# Crystals of three elements: a search by formation energy

The question is which of 12 crystals of three elements has a formation energy of -1.44 eV/atom, to within 0.09 eV/atom. To answer it, we calculate the formation energy candidate by candidate, using LDA in GPAW. Here is the mean atomic mass of each candidate, which is already known:

```
candidate              mean atomic mass (u)
CoRuSi (half-Heusler)                  62.7
LiInGe (half-Heusler)                  64.8
InIrBi (half-Heusler)                 172.0
GaInS3 (P6_3/mmc)                      56.1
GaInP2 (P-4m2)                         61.6
TiMoN2 (P-3m1)                         43.0
HgZnTe2 (P6_3mc)                      130.3
SiGe3O8 (Immm)                         31.2
VMnO4 (Cmmm)                           28.3
HfAlCu2 (Heusler)                      83.1
Si3SnO8 (P3m1)                         27.6
SrAg2Ge2 (I4/mmm)                      89.7
```

We can use a trend seen in earlier results for crystals of three elements. Those with a higher mean atomic mass mostly have a higher formation energy, which tells us where to look.

We begin with CoRuSi, and the result is -0.07 eV/atom.

We are above the target, which points to a lower mean atomic mass. The next candidate is Si3SnO8, with a mean atomic mass of 27.6 u, and it gives -2.57 eV/atom.

A linear estimate based on the last two results points to a mean atomic mass of about 43.5 u. We pick TiMoN2, whose mean atomic mass of 43.0 u is nearest among the remaining crystals, and get -1.40 eV/atom.

So this is the crystal we were looking for, and the search stops here after three runs.